The search looks for the biaxial strain in the (001) plane that brings the minimum direct gap of Na2WO4 (spinel) to 4.91 eV within 0.01 eV, using PBEsol calculations in SIESTA 5.4.2. Calculations can be run at 0, +0.8, +1.6 and +2.4 % and at no other settings.

The first run, at 0 %, gives 4.96 eV. Result of the first run, at the edge of the range: too high. The search therefore moves to the only side left and runs +1.6 %, obtaining 4.85 eV. From a straight line through the last two results, the target lies near +0.73 %. At +0.8 %, the closest available setting, the result is 4.91 eV. This meets the target 4.91 eV within the tolerance. The search ends here, after three runs.

All runs from the steps above are collected here in the order of execution.

| strain (%) | minimum direct gap (eV) |
|---|---|
| 0 | 4.96 |
| 1.6 | 4.85 |
| 0.8 | 4.91 |